The target is a band gap of 2.731 eV for CaS (rock salt), within 0.010 eV. The setting to vary is pressure. Each run uses r2SCAN in VASP 6.6.1. The settings at which a calculation may be performed are restricted to 0, 1.5, 3 and 6 GPa.

At 0 GPa, the first run yields 2.814 eV.
An end setting was tried first, and the value was too high. The remaining settings all lie on one side of it. Next comes 3 GPa, which gives 2.706 eV.
One result is above the target, the other below. They come from 0 GPa and 3 GPa. The next run is at 1.5 GPa, and it yields 2.759 eV.
Here the search stops without success. The results for 1.5 GPa and 3 GPa lie on either side of 2.731 eV. No setting sits between these two. Neither result falls within the tolerance. Of the two, 3 GPa is closer, giving 2.706 eV. A linear estimate places the target near 2.3 GPa.